### Screening of crystals of space group C222 for a chosen longitudinal speed of sound

The question is which of 14 crystals of space group C222 has a longitudinal speed of sound of 6.5 km/s, within 0.1 km/s. The longitudinal speed of sound is calculated with PET-OMAD-S in UPET 0.3.1, one candidate at a time. The following table gives the mean nearest-neighbour distance of the candidates. These values come from earlier calculations.

| candidate | mean nearest-neighbour distance (Å) |
|---|---|
| Mg3CuAg4 | 2.761 |
| Ga4Cu2AsPSe4 | 2.370 |
| AlGa2In3Sb6 | 2.706 |
| Mg3Ag5 | 2.826 |
| AuPdSn8 | 2.793 |
| ZrHfTi2Si4Ge4 | 2.629 |
| ZrTi3O8 | 1.935 |
| HfW2Si6 | 2.544 |
| Ta2NbSi6 | 2.565 |
| Ga6SbAsP4 | 2.396 |
| In6SbAsP4 | 2.584 |
| TiTaSiC3 | 1.962 |
| TiTa2WSi4Ge4 | 2.567 |
| Ti2WMoSi8 | 2.504 |

Among crystals of space group C222, a larger mean nearest-neighbour distance mostly goes with a lower longitudinal speed of sound. Earlier results show this. The search uses it as a guide. Run 1: In6SbAsP4. Result: 4.2 km/s. The value lies below the target. So the next candidate should have a smaller mean nearest-neighbour distance. TiTaSiC3 is chosen, at 1.962 Å. Its result is 6.6 km/s. This is the crystal looked for. The search concludes.